Which value of the strain along [001] under uniaxial stress gives MgZn2O3 (Imm2) the required transverse strain

The task: find the strain along [001] under uniaxial stress at which MgZn2O3 (Imm2) has a transverse strain of 1.10 %, give or take 0.10 %. Each trial is a SevenNet-0 calculation run in SevenNet 0.13.0. Keep in mind that results can be obtained for -2.4, -1.2, +1.2 and +2.4 % only, so those are the settings we can check.

We start at −1.2 %. The result is 0.52 %.

The current value is too low, and a crystal that is stretched in one direction usually shrinks across it. Both together point to −2.4 % as the next setting. Running it gives 1.04 %.

The result falls within the tolerance, so the search is finished after two runs.